**Selection of a crystal from crystals that contain palladium by its maximum zone-centre phonon frequency without LO shift**

Which of 8 crystals that contain palladium has a maximum zone-centre phonon frequency without LO shift of 190.1 cm⁻¹, within 8.0 cm⁻¹? The maximum zone-centre phonon frequency without LO shift is calculated for one candidate at a time, with PET-OMat-S in UPET.

Known values of the mean atomic mass for the candidates are given in the following table.

```
candidate           mean atomic mass (u)
Fe2Co3Pd3 (P-4m2)                     76
PdRu3 (Cu3Au type)                   102
CoNiPd2 (Pmmm)                        83
Ag3Pd (Cmmm)                         108
TiCoPd3Si10 (R3m)                     47
Al4AgPd (P4/mmm)                      54
Fe3CoNiPd (Amm2)                      65
Zr2TiPdSi4 (Pm)                       56
```

In the earlier results for crystals that contain palladium, the maximum zone-centre phonon frequency without LO shift was mostly lower for crystals whose mean atomic mass is higher. This trend guided the order in which candidates were examined. For the first candidate, TiCoPd3Si10, a value of 384.1 cm⁻¹ is found. A crystal with a higher mean atomic mass is required, as the last value is too high. Ag3Pd, whose mean atomic mass is 108 u, yields 177.6 cm⁻¹. The straight line through the two latest results indicates a mean atomic mass of about 104 u. Among those left, PdRu3, at 102 u, is nearest. It yields 200.4 cm⁻¹. For the mean atomic mass, the data obtained so far and the rule guiding the search place the wanted crystal between 102 u and 108 u. No untried candidate is found in this range, and the search is therefore closed without a match. Across three runs, the result nearest to 190.1 cm⁻¹ was recorded for PdRu3, at 200.4 cm⁻¹.